We determine the biaxial strain in the (010) plane at which the volume per atom of ZrHfW2P4 (Pmm2) reaches 16.30 Å³ to within 0.02 Å³, using PBE calculations performed with GPAW 26.7.0. In the present work, only the settings -2.25, -1.5, -0.75 and 0 % were accessible to calculation.

We begin at -1.5 %, which gives 16.03 Å³. The value obtained so far is too low. Since stretching a crystal usually gives it more volume, the next run used 0 %, which gave 16.30 Å³. At 0 %, the result of 16.30 Å³ satisfies the target of 16.30 Å³, concluding the search after two runs.